At which strain along [001] under uniaxial stress the volume per atom of Ba3SnO (Pm-3m) reaches 31.166 Å³, within 0.050 Å³, is determined below by a series of WC calculations in SIESTA. The available runs are restricted to the settings -3, -1.5, 0, +1.5 and +3 %.

Starting at 0 %, the calculation returns 31.657 Å³. The last value was too high. Because stretching a crystal usually gives it more volume, the search continued at -3 %, where the value is 31.174 Å³. This meets the target within the tolerance, and the search is concluded.